The biaxial strain in the (001) plane at which LiBeP (P4/nmm) reaches a given maximum zone-centre phonon frequency without LO shift

At what biaxial strain in the (001) plane does the maximum zone-centre phonon frequency without LO shift of LiBeP (P4/nmm) come to 619.61 cm⁻¹, within 0.70 cm⁻¹? This is answered by calculations with PBE, carried out in VASP 6.6.1. Calculations exist at 0, +0.5, +1 and +1.5 %. Settings in between were not run.

The first setting tried is +1.5 %, and the result is 605.58 cm⁻¹. The search started at one end of the available settings. That first value is too low, so the remaining candidates all lie on one side, and +0.5 % comes next. Its result is 614.62 cm⁻¹. The last two runs define a straight line that meets the target at about −0.05 %. The nearest setting available is 0 %, where the calculation gives 619.17 cm⁻¹. That lies close enough to the target of 619.61 cm⁻¹, so no further runs are needed.